### Tuning the density of Ga5InN6 (Pm) by varying the share of Ga replaced by Al

At what share of Ga replaced by Al does the density of Ga5InN6 (Pm) reach 4.64 g/cm³, to within 0.10 g/cm³? We answer this with calculations using PET-MAD-S 1.6 in UPET. The runs are restricted to 0, 40, 60, 80 and 100 %, and no other settings can be used.

We start at 0 %, which gives 6.30 g/cm³. At the extreme setting the value is too high. With no setting further out to try, the search has to continue on the opposite side, and 60 % is the next candidate. Its result is 5.03 g/cm³. From a straight line through the two most recent points, the target lies near 78 %. At 80 %, the nearest available setting, the result is 4.58 g/cm³. This result is close enough to the target, so no further runs are needed.